This experiment determines, with r2SCAN in VASP, the pressure at which Si3Ge2SnC2 (Cm) has a mean nearest-neighbour distance within 0.001 Å of 2.069 Å. The protocol allows calculations at 0, 1.5, 3 and 6 GPa and at no intermediate or further settings.

An initial run at 0 GPa returns 2.077 Å. At this stage the result is too high, and pressure usually brings the atoms closer together. Setting 1.5 GPa is therefore run next. It gives 2.069 Å. This meets the target of 2.069 Å within the tolerance, and the search stops here.